In this exercise I search 15 crystals that contain antimony for a mean nearest-neighbour distance of 2.81 Å, within 0.03 Å, calculating one candidate at a time with PBE in VASP 6.6.1.

For each candidate I already have the mean atomic mass, shown in the table below.

| candidate | structure | mean atomic mass (u) |
|---|---|---|
| LaSb | rock salt | 130.3 |
| TaNbSbPS2 | Cm | 81.8 |
| AuSbS2 | C2/c | 95.7 |
| Al7Sb3As4 | R3m | 61.0 |
| BiSbO4 | I4_1/a | 65.8 |
| YSc2Al2Sb5 | R3m | 84.2 |
| In6SbAs4P | Pm | 95.1 |
| AlGaIn2SbAs3 | R3m | 84.1 |
| SnBiSbSe4 | I-4m2 | 109.3 |
| PdPt3Bi7Sb | R3 | 189.7 |
| K2La2Sb2O | Imm2 | 87.9 |
| Ge2BiSb3Te8 | C222 | 124.3 |
| Ge5Sn3Sb4 | P2 | 100.5 |
| Ni3Sn3Sb | Cm | 93.4 |
| Al3Ga2Sb4As | R3m | 78.2 |

For crystals that contain antimony, a higher mean atomic mass has mostly gone with a larger mean nearest-neighbour distance in earlier results, and this guides my choice. I begin the search with SnBiSbSe4 and obtain 2.91 Å. Since the value is too high, I move to Ge5Sn3Sb4, whose mean atomic mass is lower at 100.5 u. The result is 2.91 Å. This is too high, so I take a crystal with a lower mean atomic mass next: K2La2Sb2O, whose mean atomic mass is 87.9 u. It gives 2.82 Å. It matches the target of 2.81 Å within the tolerance, so this is the crystal I was looking for.